The aim is to find the share of Sr replaced by Pb at which the lattice parameter a of SrAlGeH (P3m1) equals 4.218 Å to within 0.005 Å. Calculations were performed with PET-MAD-S 1.6 in UPET 0.3.1. Calculations are available only at 0, 33.3, 66.7 and 100 %.

The first run, at 0 %, gives 4.245 Å. A value that is too high at the very end of the range leaves only the settings on one side to be tried, and the search accordingly moved to 33.3 %, where the result was 4.221 Å. The result at 33.3 %, 4.221 Å, lies within the tolerance, so the search ends after two runs.